The task is to find which of 14 crystals of four elements has a mean nearest-neighbour distance of 2.598 Å, give or take 0.020 Å. Each candidate is calculated in turn with PET-OMat-S, using UPET. The following table shows the mean atomic mass of each candidate, a property available before the search begins.

| candidate | mean atomic mass (u) |
|---|---|
| In4SbAsP2 (Cm) | 90 |
| CoCuPdSn (Pmm2) | 87 |
| MnNiRhPb (F-43m) | 106 |
| Ba2TaAsS6 (R-3) | 72 |
| TiVP4O14 (P1) | 22 |
| NiPt3Si2Ge2 (Pm) | 106 |
| Nb2CoCuSn2 (P3m1) | 91 |
| Zr2Hf2TiN5 (R-3m) | 66 |
| ZrMo2CN2 (P3m1) | 54 |
| Cd3HgTe3S (P3m1) | 119 |
| TiCo6Si3Ge3 (P3m1) | 54 |
| Sr2VPtO6 (P4/mmm) | 52 |
| LaEuTi2O6 (P4/mmm) | 48 |
| TaInSn2O6 (P4/mmm) | 63 |

The choice of candidates is guided by what earlier results show for crystals of four elements: a higher mean atomic mass usually comes with a larger mean nearest-neighbour distance.

The calculation for Sr2VPtO6, the first candidate, gives 2.118 Å.

The last result lies below the target, which calls for a higher mean atomic mass. The candidate Nb2CoCuSn2, at 91 u, yields 2.629 Å.

A straight line through the last two results puts the target at a mean atomic mass of about 89 u. Of the candidates left, In4SbAsP2 comes nearest (90 u), and it gives 2.631 Å.

With In4SbAsP2, the value went the wrong way despite the rule of thumb. Clearly the mean atomic mass is not the only factor, and the search continues. To bring the value down toward the target, we take CoCuPdSn, with a lower mean atomic mass of 87 u. Its result is 2.702 Å.

Contrary to what the mean atomic mass suggested, CoCuPdSn takes the result further from the target. The rule of thumb has its limits, and we carry on. To bring the value down toward the target, we take Ba2TaAsS6, with a lower mean atomic mass of 72 u. Its result is 2.604 Å.

That result lies within the tolerance, which makes this crystal the one being sought. The search ends after five runs.